Looking through crystals that contain tellurium for the mean nearest-neighbour distance we are after

Take 10 crystals that contain tellurium. We look for a mean nearest-neighbour distance of 2.729 Å, with a tolerance of 0.009 Å. We calculate one crystal after another with LDA in VASP 6.6.1. Each candidate comes with a known mean atomic mass. The table shows these values.

```
candidate  structure  mean atomic mass (u)
Mg6SiTe2C      Fm-3m                 44.11
AlPbTe3        P-31m                123.40
Mg3MnTe4       P-4m2                 79.78
VGaAg2Te4        I-4                105.85
KTlTeCl6       F-43m                 64.86
MnZnTe2        P-4m2                 93.88
Mg6Te4SeS         P3                 63.94
SrCaTe2       P4/mmm                 95.72
TaTe2       P6_3/mmc                145.38
ZnHg3Te4       P-43m                147.19
```

Among crystals that contain tellurium, earlier results link the two properties. A higher mean atomic mass mostly comes with a larger mean nearest-neighbour distance. That guides the next choice.

Take SrCaTe2 first. It gives 3.197 Å. Too high. We move to Mg6SiTe2C, whose mean atomic mass is lower at 44.11 u. That gives 2.424 Å. The last two results define a straight line. That line reaches the target near a mean atomic mass of 64.47 u. So we take KTlTeCl6, at 64.86 u, and get 2.725 Å. This is close enough to 2.729 Å. So this crystal is the one we wanted.